In3Ni2Pd (Cmmm): choice of pressure for a target density

Question: which pressure brings the density of In3Ni2Pd (Cmmm) to 8.84 g/cm³, within 0.04 g/cm³? Method: r2SCAN in VASP 6.6.1. The settings that can be computed are 0, 3, 6 and 12 GPa.

Starting at 0 GPa gives a value of 8.64 g/cm³. The last result was too low. The choice of the next setting follows from the fact that pressure raises the density. That setting is 3 GPa. It yields 8.85 g/cm³. The result meets the target within the tolerance. No further runs are needed. The setting for exactly 8.84 g/cm³ is about 2.86 GPa, by interpolation between runs.